Finding the share of Se replaced by S that gives InSe (single layer) a chosen band gap

Target: a band gap of 1.992 eV for InSe (single layer), within 0.010 eV. The setting to vary is the share of Se replaced by S. All runs use rSCAN in GPAW. The structures used here come from an earlier relaxation with r2SCAN. Only 0, 25, 50, 75 and 100 % can be used. Other settings are not available for runs.

The opening run uses 25 %. It yields 1.953 eV. Too low so far. To find the direction, the next run is at 0 %. The result is 1.898 eV. A linear estimate from the last two runs points to about 43 %. The closest setting that can be used is 50 %. The result there is 2.018 eV. No setting meets the target. Its value, 1.992 eV, falls between the results for 25 % and 50 %. These two settings are neighbours. Both miss by more than the tolerance. 50 % comes closest, with 2.018 eV. Linear interpolation puts the target at about 40 %.

The following table gathers every run from the text. Each appears in the order it was made.

| share replaced (%) | band gap (eV) |
|---|---|
| 25 | 1.953 |
| 0 | 1.898 |
| 50 | 2.018 |